## The minimum direct gap of crystals that contain silver: selecting a candidate with a desired value

The aim here is to identify, among 11 crystals that contain silver, a crystal whose minimum direct gap equals 1.87 eV within 0.06 eV. Candidates are calculated one after another with LDA in PySCF. Prior to these calculations, all structures were relaxed with r2SCAN.

The table below gives the mean atomic mass of every candidate, which is known in advance.

| candidate | structure | mean atomic mass (u) |
|---|---|---|
| K2AgSbCl6 | Fm-3m | 52.05 |
| Ag2GePbS4 | Ama2 | 77.98 |
| Al2AgAuO4 | P-6m2 | 52.85 |
| Cs6CuAgO2 | P-6m2 | 100.09 |
| Ag2GePbTe4 | Ama2 | 125.75 |
| K2AgSbI6 | Fm-3m | 106.92 |
| AlAgS2 | P6_3/mmc | 49.74 |
| Ag3PSe4 | Pmn2_1 | 83.81 |
| Cs2AgBiBr6 | Fm-3m | 106.21 |
| AgBr | zinc blende | 93.89 |
| Al2CuAgO4 | P-6m2 | 36.17 |

Among crystals that contain silver, a higher mean atomic mass has in earlier results mostly gone together with a smaller minimum direct gap. The search draws on this tendency. The first calculation, for Cs6CuAgO2, gives a minimum direct gap of 1.22 eV. Being too low, this value points to a crystal with a lower mean atomic mass. Ag2GePbS4, with 77.98 u, is calculated next and gives 1.29 eV. This result is too low, so a crystal with a lower mean atomic mass is taken next: K2AgSbCl6, with a mean atomic mass of 52.05 u. It gives 2.15 eV. A linear estimate from the last two results suggests a mean atomic mass of roughly 60.49 u. Among the candidates left, Al2AgAuO4 (52.85 u) is nearest, and its calculation yields 1.86 eV. The result matches the target of 1.87 eV, so this crystal is the one sought.